Looking through crystals that contain bromine for a given minimum direct gap

Goal: a minimum direct gap of 3.04 eV, within 0.20 eV, among 9 crystals that contain bromine. The minimum direct gap comes from G0W0@PBEsol calculations in VASP, one candidate at a time. Structural relaxation was done beforehand with PBE.

The candidates and their known mean atomic masses are:

| candidate | mean atomic mass (u) |
|---|---|
| Cs2IBr (P4/mmm) | 118 |
| Cs2PtBr6 (Fm-3m) | 104 |
| CsPbBr3 (cubic perovskite) | 116 |
| CuBr (zinc blende) | 72 |
| K2IBr (P4/mmm) | 71 |
| K2PtBr6 (Fm-3m) | 84 |
| Na3LiBr4 (P-43m) | 49 |
| KBrO3 (R3m) | 33 |
| NaBr (CsCl type) | 51 |

Among crystals that contain bromine, the mean atomic mass and the minimum direct gap have mostly moved in opposite directions in earlier results: where the mean atomic mass is higher, the minimum direct gap is usually smaller. The search uses this as a guide.

NaBr is calculated first and gives 5.78 eV. Since the value is too high, a higher mean atomic mass is needed. K2PtBr6 has 84 u and gives 3.07 eV. The search is complete after two runs, since this crystal is the one that was looked for.